Setting pressure so that MgCu4Sn (F-43m) has the wanted mean nearest-neighbour distance

We look for the pressure that brings the mean nearest-neighbour distance of MgCu4Sn (F-43m) to 2.5650 Å, within 0.0040 Å, calculating each setting with PBEsol in SIESTA. Only the settings 0, 4, 8 and 16 GPa are available, so the search is limited to these values.

At 16 GPa, the first result is 2.5143 Å. Because pressure usually brings the atoms closer together and the current value is too low, the next setting to try is 4 GPa. This yields 2.5722 Å. Since the runs at 4 GPa and 16 GPa bracket the target, the next setting is 8 GPa, in between. It gives 2.5517 Å. No setting meets the tolerance. The target 2.5650 Å falls between 4 GPa and 8 GPa, two neighbouring settings, and the closer of the two is 4 GPa at 2.5722 Å. Interpolating linearly between them gives about 5.4 GPa.

For reference, here are all the runs from this search, in the order they were carried out:

| pressure (GPa) | mean nearest-neighbour distance (Å) |
|---|---|
| 16 | 2.5143 |
| 4 | 2.5722 |
| 8 | 2.5517 |